The question is which biaxial strain in the (100) plane brings the mean nearest-neighbour distance of GaIn3As3P (Pm) to 2.5359 Å, within 0.0020 Å. Calculations with PBEsol in VASP 6.6.1 answer it. Runs are possible only at -2.4, -1.2, 0, +1.2 and +2.4 %.

Run one is at 0 %. It gives 2.5159 Å. So far the result is too low. Since stretching a crystal usually moves its atoms apart, the next setting is +1.2 %. It gave 2.5253 Å.

A straight line through the last two results points to roughly +2.6 %. The next run uses +2.4 %, the nearest setting. It yields 2.5350 Å. The result lies within the tolerance. No further runs are needed.